Search for a given Debye temperature among crystals of space group P-43m

Among 14 crystals of space group P-43m, one with a Debye temperature of 387 K, within 20 K, was sought. Candidates were calculated one after another with PBEsol, using VASP.

The following table lists the volume per atom of every candidate, as obtained in earlier calculations.

```
candidate	volume per atom (Å³)
Al3InP4	21.6
Cd3HgSe4	28.4
KNa7Se4	27.3
CuAg3I4	31.5
Be4Te3S	19.9
Al3InAs4	24.1
Mg3PbSe4	29.1
B4PN3	7.3
NbCu3Te4	25.2
Be3HgS4	16.7
LuY3Pt4Sb4	23.0
Al3InSb4	30.5
Be4Se3S	16.2
Li4Al4Si3Ge	17.2
```

The choice of candidates followed earlier results for crystals of space group P-43m, in which a larger volume per atom mostly came with a lower Debye temperature.

1. First, Cd3HgSe4 was taken, giving a Debye temperature of 171 K.
2. The value lay below the target, so Al3InAs4, with a smaller volume per atom (24.1 Å³), followed. It gave 331 K.
3. From the last two results, a straight line gave a volume per atom of about 22.6 Å³ for the target. LuY3Pt4Sb4, at 23.0 Å³, was the nearest remaining crystal and gave 267 K.
4. For LuY3Pt4Sb4, the result departed from the target in spite of its volume per atom, so the rule of thumb did not fully hold. Since the value fell short of the target, the next candidate was Be4Te3S, with a smaller volume per atom of 19.9 Å³. Its result was 377 K.

This crystal matched the target of 387 K, and the search was ended after four runs.